Biaxial strain in the (001) plane as a control on the density of KAlRu2O6 (Imm2)

The target is a density of 5.737 g/cm³ for KAlRu2O6 (Imm2), within 0.006 g/cm³. We calculate with PBEsol in VASP to locate the biaxial strain in the (001) plane that gives it. Runs are available at -1, -0.5, 0, +0.5 and +1 % and at no other setting.

We start at +1 % and obtain 5.615 g/cm³. With the value too low, the study turns to the side that the physics favours, because stretching a crystal usually lowers its density. It runs +0.5 % and obtains 5.646 g/cm³. A straight line through the last two runs reaches the target at about -0.97 %. The nearest available setting, -1 %, gives 5.739 g/cm³. This is within the tolerance, so the search ends.